Finding the strain along [001] under uniaxial stress that gives Ba3Ti2TaO9 (Cmmm) a target transverse strain

At what strain along [001] under uniaxial stress does the transverse strain of Ba3Ti2TaO9 (Cmmm) reach 0.127 %, to within 0.030 %? This is answered with a series of PBEsol calculations in the unnamed code. No intermediate settings are available, as runs are limited to -1, -0.5, +0.5 and +1 %.

The search begins with a run at +1 %. The result is -0.246 %. Because a crystal that is stretched in one direction usually shrinks across it and the current value is too low, the workflow selects -0.5 % as the next setting. It returns 0.129 %. This meets the target of 0.127 % within the tolerance, which concludes the search. Interpolated between runs, the exact value of 0.127 % corresponds to about -0.492 %.